The linear thermal expansion coefficient at 300 K across crystals that contain palladium and the choice of a candidate

We search 11 crystals that contain palladium for a crystal with a linear thermal expansion coefficient at 300 K of 21.5 ×10⁻⁶/K, accepting deviations up to 0.5 ×10⁻⁶/K. Each candidate is calculated separately with PET-OMAD-S in UPET. The table below gives, for each candidate, the bulk modulus obtained in earlier calculations.

| candidate | bulk modulus (GPa) |
|---|---|
| LiScPd2 (P4/mmm) | 102.90 |
| K2PdC2 (P-3m1) | 36.38 |
| HfPdSi (Pnma) | 165.20 |
| PdIr (P4/mmm) | 276.35 |
| PdPt2Te6 (R-3) | 73.03 |
| Pd3PtAs8 (R-3) | 124.11 |
| ZnPdF6 (R-3) | 35.89 |
| ScInPd2 (Heusler) | 125.39 |
| SrPd2 (cubic Laves) | 90.36 |
| PdRh (P4/mmm) | 246.24 |
| Ag3Pd (Cu3Au type) | 130.12 |

In earlier results for crystals that contain palladium, those with a higher bulk modulus have mostly shown a smaller linear thermal expansion coefficient at 300 K, and the selection of candidates relies on this.

The search starts with SrPd2, whose linear thermal expansion coefficient at 300 K is calculated to be 12.0 ×10⁻⁶/K.

This is too low, so the next candidate should have a lower bulk modulus. We choose ZnPdF6, whose bulk modulus is 35.89 GPa, and obtain 21.9 ×10⁻⁶/K.

Since the value falls inside the tolerance, the search ends here with this crystal as the one sought.